Out of 12 crystals of space group I4/mcm, we want the one with a band gap of 3.642 eV, within 0.100 eV. Candidates are calculated in turn with LDA, using GPAW. The crystal structures were relaxed beforehand with PBE, a different method from the one used here.

This table gives the known mean atomic mass for every candidate.

```
candidate  mean atomic mass (u)
CsPbBr3                     116
CsPbI3                      144
CsPbCl3                      89
Ba3HfO5                      74
YAlO3                        33
ZnIn2                        98
MgHfO3                       50
Na2Au                        81
MgGeO3                       29
Ba3TiO5                      60
MgHg2N2                      91
MgTiO3                       24
```

Earlier results for crystals of space group I4/mcm show that those with a higher mean atomic mass mostly have a smaller band gap. We use this to choose the next candidate.

The first candidate is CsPbCl3, and its band gap comes out as 2.126 eV. Too low. We move to a lower mean atomic mass and take YAlO3, with 33 u, which gives 3.585 eV. So this crystal is the one we were looking for.